At which pressure does the maximum zone-centre phonon frequency without LO shift of CuPd (CsCl type) reach 243 cm⁻¹, within 2 cm⁻¹? Calculations with r2SCAN in the unnamed code answer this. Only the values 0, 4, 8, 12 and 16 GPa can be sampled in the calculations.

A first run at 4 GPa yields 224 cm⁻¹.

The result is below the target. A single run cannot show the direction, so the next run is at 12 GPa. It gives 243 cm⁻¹.

The result is within the tolerance, so the search stops. In total we made two runs.